## Among crystals that contain indium, a crystal with the right formation energy

This search aims to find which of 11 crystals that contain indium reaches a formation energy of -1.003 eV/atom, to within 0.070 eV/atom. The calculations use SevenNet-l3i5 in SevenNet 0.13.0, one crystal after another. For every candidate, the mean atomic mass is known in advance and given in the following table.

```
candidate           mean atomic mass (u)
Ga4In2AsP5 (Cm)                    61.53
Al2GaInSb2As2 (Cc)                 78.98
Al3InN4 (C2/m)                     31.47
Sc5InN6 (Cmmm)                     35.30
Ga3InN4 (P3m1)                     47.50
InCoAu2Sn (P3m1)                  137.28
InAgSe (P4/mmm)                   100.55
AlIn3O6 (R32)                      46.74
GaInSbP (Pmm2)                     84.32
Al10GaInN12 (C2/m)                 25.94
InBN2 (R3m)                        38.41
```

In earlier calculations on crystals that contain indium, a higher mean atomic mass has mostly been accompanied by a higher formation energy, which gives the search a sensible direction.

The calculation begins with Al2GaInSb2As2 and returns -0.253 eV/atom. Since the value is above the target, the search moves to a crystal with a lower mean atomic mass, namely InBN2 (38.41 u), which gives 0.115 eV/atom. The result for InBN2 does not follow the rule of thumb and ends up further from the target. Clearly the mean atomic mass is not everything, and the search proceeds. Being too high, the result points towards a lower mean atomic mass, so Al10GaInN12 is tried next. Its mean atomic mass is 25.94 u, and it yields -0.963 eV/atom. That is within the tolerance, so this crystal is the one the search was looking for, found after three runs.